# Finding the shear strain ε_xy that gives Au (fcc) the wanted shortest interatomic distance

Here we search for the shear strain ε_xy at which the shortest interatomic distance of Au (fcc) equals 2.846 Å to within 0.003 Å, using PBEsol in the unnamed code. Calculations are only available at the following settings: 0, +0.29, +0.57, +0.86, +1.43, +1.71 and +2 %.

The starting point is 0 %, with a result of 2.887 Å. A first run at the outermost setting gave a value that was too high. The only way to go from there is toward the other end, so we tried +0.29 % next and got 2.879 Å.

From a straight line through the two latest points, the target should lie near +1.49 %. At +1.43 %, the nearest available setting, we get 2.846 Å. This meets the target of 2.846 Å within the tolerance, so no further runs are needed.